The question is which pressure gives Ti2SiGe (Pmmm) a mean nearest-neighbour distance of 2.551 Å, to within 0.003 Å, and it is answered by PBEsol calculations in Quantum ESPRESSO 7.5. Here the available settings are 0, 5, 10 and 20 GPa, and results exist for no others.

We begin at 0 GPa and obtain 2.615 Å. The result up to now is too high. It is known that pressure usually brings the atoms closer together, so the setting should be changed in that sense, and we therefore try 10 GPa, obtaining 2.578 Å.

On a straight line through the last two points, the target lies at about 17.3 GPa. The closest setting we can use is 20 GPa, and there the result is 2.552 Å. With this result inside the tolerance, the search is finished.